Our target is a mean nearest-neighbour distance of 3.578 Å for Ba2Sn (Pnma), within 0.004 Å, and the setting to vary is the strain along [001] under uniaxial stress. Each run is a PBE calculation in GPAW 26.7.0. The calculations can only be run at a fixed set of settings, however: 0, +1.5, +3 and +4.5 %.

The opening run is made at 0 % and returns 3.543 Å. So far the value is too low. Since stretching a crystal usually moves its atoms apart, the next setting to try is +3 %, which gives 3.609 Å.

If the last two results are joined by a straight line, the target lies at about +1.6 %. The nearest setting available, +1.5 %, gives 3.576 Å. That is within the tolerance, so the search stops here.

Here, for completeness, are all the calculations in the order they were done.

| strain (%) | mean nearest-neighbour distance (Å) |
|---|---|
| 0 | 3.543 |
| 3 | 3.609 |
| 1.5 | 3.576 |